Calculations with PBEsol in VASP 6.6.1 are used to determine the biaxial strain in the (100) plane at which Al2CuRu (Cmmm) attains a mean nearest-neighbour distance of 2.540 Å, to within 0.001 Å. The calculations, however, can be carried out only at the settings -1.5, -1, -0.5 and 0 %, and the answer must therefore be sought among these values.

The first run, at 0 %, gives 2.553 Å.

It is known that stretching a crystal usually moves its atoms apart. With the current value too high, this fixes the side on which the search must continue, and the run with -1 % returned 2.545 Å.

On a linear estimate based on the last two runs the target lies at roughly -1.62 %. Of the settings available, -1.5 % comes closest, and there the result is 2.541 Å.

The result falls within the tolerance of the target, and the search is complete after three runs.